## Search over biaxial strain in the (001) plane for a chosen density of HfTiO4 (Pc)

The question was at which biaxial strain in the (001) plane the density of HfTiO4 (Pc) would be 7.39 g/cm³, with a tolerance of 0.01 g/cm³. It was answered by runs with PET-OMat-S in UPET. Calculations could be carried out only at -2.4, -1.6, -0.8 and 0 %.

A first calculation at 0 % yielded 7.29 g/cm³.

The value so far was too low. Since stretching a crystal usually lowers its density, the next run used -0.8 %, which gave 7.35 g/cm³.

A linear estimate from the last two runs gave about -1.33 %, and the calculation was therefore made at -1.6 %, the nearest setting, yielding 7.41 g/cm³.

No setting met the tolerance. The target of 7.39 g/cm³ fell between the results for the neighbouring settings -1.6 % and -0.8 %, yet both missed it. -1.6 % came closest, at 7.41 g/cm³. Linear interpolation between the two placed the target at about -1.33 %.

All runs were recorded in the table below, in the order in which they were carried out.

| strain (%) | density (g/cm³) |
|---|---|
| 0 | 7.29 |
| -0.8 | 7.35 |
| -1.6 | 7.41 |